The biaxial strain in the (0001) plane at which the density of SnBi4Te7 (P-3m1) comes to 7.505 g/cm³, within 0.010 g/cm³, is sought. Calculations were performed with rev-vdW-DF2 in VASP 6.6.1. No settings other than -1.5, -0.75, 0, +0.75 and +1.5 % were considered in the calculations.

A first run is made at 0 %. It gives 7.454 g/cm³. The next run used -1.5 %, which gave 7.553 g/cm³. This setting was chosen on the side indicated by physics, since stretching a crystal usually lowers its density and the preceding value was too low. A straight line through the last two runs reaches the target at about -0.77 %. The nearest available setting is -0.75 %, which gives 7.504 g/cm³. This value lies within the tolerance, so the search was concluded after three runs.

All runs described above are listed in the table below, in the order in which they were carried out.

```
strain (%),density (g/cm³)
0,7.454
-1.5,7.553
-0.75,7.504
```